This memo sets out a search among 15 crystals that contain gallium for an effective electron mass of 0.207 mₑ within 0.010 mₑ, calculating one candidate at a time with LDA in GPAW. Before these calculations, all structures had been relaxed using PBEsol.

Earlier calculations give the following values of band gap for the candidates.

| candidate | structure | band gap (eV) |
|---|---|---|
| GaBP2 | R3m | 0.3 |
| GaInO3 | R-3 | 1.7 |
| AlGa2In3P6 | C2 | 1.1 |
| Al2Ga3InN6 | P31m | 2.2 |
| GaAlN2 | Pmc2_1 | 3.1 |
| Na3LiGa4S8 | P-4 | 2.5 |
| NaLi3Ga4S8 | P-4 | 2.7 |
| LiGaO2 | I4_1/amd | 3.3 |
| GaN | wurtzite | 2.1 |
| AlGaAg2Se4 | I-4 | 0.5 |
| AlGaIn2O6 | Cm | 1.4 |
| Ga5In3N8 | Pm | 0.9 |
| TaGaO4 | P2/c | 3.4 |
| Ga3AlN4 | Pm | 2.6 |
| LuGaO3 | R3c | 3.4 |

For crystals that contain gallium, previous results indicate that the effective electron mass is mostly larger where the band gap is larger. The choice of the next candidate follows this trend.

The first calculation, for AlGaAg2Se4, yields 0.073 mₑ.

This is below the target, so a crystal with a larger band gap was chosen next: AlGa2In3P6, whose band gap is 1.1 eV. It gives 0.096 mₑ.

Next comes GaInO3, chosen for its larger band gap of 1.7 eV because the last result was too low, and it yields 0.181 mₑ.

The straight line through the two latest results meets the target at a band gap of about 1.9 eV. Among the remaining crystals GaN, with 2.1 eV, is closest, and its result is 0.180 mₑ.

The result for GaN does not follow the trend with band gap, so the band gap is clearly not all that counts. Next comes Al2Ga3InN6, chosen for its larger band gap of 2.2 eV because the last result was too low, and it yields 0.214 mₑ.

The result lies within tolerance of the target of 0.207 mₑ, so the search closes with this crystal.